Adjusting biaxial strain in its plane to set the mean nearest-neighbour distance of GeBiSbTe4 (single layer)

The question was at which biaxial strain in its plane the mean nearest-neighbour distance of GeBiSbTe4 (single layer) reached 3.0062 Å, within 0.0020 Å. It was answered with PBE calculations in GPAW. Runs were available for 0, +1.2, +2.4 and +4.8 %, and only for these.

A first run was made at 0 %. It gave 2.9948 Å.

The result up to this point was too low, and stretching a crystal usually moves its atoms apart. The search accordingly moved to +1.2 %, where the value was 3.0058 Å.

The search ended here, since the result was within the tolerance.